We search 11 crystals that contain sodium for a Young's modulus of 54.48 GPa, within 5.00 GPa. Candidates are calculated one by one with SevenNet-0 in SevenNet. Each candidate's formation energy, taken from earlier calculations:

```
candidate            formation energy (eV/atom)
NaScF4 (R-3m)                            -3.508
NaLiSc2O4 (C2/m)                         -2.923
Na3Y3Se2S4 (P-1)                         -1.810
NaAgPdH4 (I-4m2)                         -0.097
NaBiF4 (R-3m)                            -2.517
Na3LiH8Cl4O4 (C2/m)                      -1.398
Na2Zn (I4/mcm)                            0.023
Na3I2Cl (C2/c)                           -1.528
BaNaTi2O6 (P4/mmm)                       -2.693
NaCaO2 (P4/mmm)                          -1.871
Na2Li2TeSe (R3m)                         -1.022
```

Among crystals that contain sodium, those with a higher formation energy mostly have a lower Young's modulus, according to earlier results. The search follows this.

First comes NaLiSc2O4, with a result of 138.51 GPa. That is too high. So we take a crystal with a higher formation energy: Na3LiH8Cl4O4, at -1.398 eV/atom. It gives 26.68 GPa. Assuming a straight line through the last two results, the target lies at a formation energy of about -1.777 eV/atom. We pick Na3Y3Se2S4, whose formation energy of -1.810 eV/atom is closest, and get 57.29 GPa. So Na3Y3Se2S4 is the answer, with 57.29 GPa. In total, three runs were needed.